## Searching crystals of four elements for a wanted effective electron mass

We're looking through 10 crystals of four elements for an effective electron mass of 0.595 mₑ, with a tolerance of 0.020 mₑ. The effective electron mass of each candidate is calculated with MS2 in VASP 6.6.1 as we go. Just so it's clear where the structures come from, they had been relaxed with r2SCAN beforehand, not with the method used for these values. Earlier calculations have the band gap for all the candidates, listed below.

```json
[
  {"candidate": "BaSrZr2O6 (P4/mmm)", "band gap (eV)": 3.5},
  {"candidate": "ZnCd6Te6Se (Cm)", "band gap (eV)": 0.9},
  {"candidate": "Mg2GeSnS6 (R3)", "band gap (eV)": 1.5},
  {"candidate": "LaHfNO2 (Pmma)", "band gap (eV)": 1.5},
  {"candidate": "AlGa2In2P5 (C2)", "band gap (eV)": 1.8},
  {"candidate": "Lu2YAlO6 (R-3)", "band gap (eV)": 4.2},
  {"candidate": "YScAlN3 (C2/m)", "band gap (eV)": 0.6},
  {"candidate": "Zn6Te4SeS (C222)", "band gap (eV)": 1.3},
  {"candidate": "BaSrTi2O6 (P4/mmm)", "band gap (eV)": 2.2},
  {"candidate": "BaSrHf2O6 (P4/mmm)", "band gap (eV)": 3.9}
]
```

Going by earlier results for crystals of four elements, those whose band gap is larger mostly have an effective electron mass that is larger. That steers the next pick. Starting with YScAlN3, we get an effective electron mass of 0.316 mₑ. This undershoots. The search turns to BaSrTi2O6, whose band gap is larger at 2.2 eV. The result is 0.607 mₑ. So this is the crystal we were looking for.